# Searching crystals that contain sulfur for a target maximum zone-centre phonon frequency without LO shift

Among 10 crystals that contain sulfur, we look for one with a maximum zone-centre phonon frequency without LO shift of 460.5 cm⁻¹, within 9.0 cm⁻¹. Each candidate is calculated in turn with r2SCAN in the unnamed plane-wave code. Earlier calculations give the mean nearest-neighbour distance of each candidate:

| candidate | structure | mean nearest-neighbour distance (Å) |
|---|---|---|
| AgGaS2 | P3m1 | 2.444 |
| CdPbS2 | P4/mmm | 2.864 |
| Zn3TeSeS | Imm2 | 2.446 |
| Sn2Pb3S5 | R-3m | 2.946 |
| ScAlCu2SeS3 | P1 | 2.311 |
| MgCu2SiSe3S | Cm | 2.279 |
| Mg3ZnS4 | P-43m | 2.392 |
| NaGaS2 | I-42d | 2.404 |
| Sn4S5 | I4/m | 2.687 |
| CuInS2 | I-42d | 2.356 |

Among crystals that contain sulfur, a larger mean nearest-neighbour distance has mostly gone with a lower maximum zone-centre phonon frequency without LO shift in earlier results, and the search uses this.

The calculation for CuInS2, the first candidate, gives 319.9 cm⁻¹. Since the value falls short of the target, MgCu2SiSe3S follows, with a smaller mean nearest-neighbour distance of 2.279 Å. It yields 461.6 cm⁻¹. This crystal is therefore the one sought, and the search ends after two runs.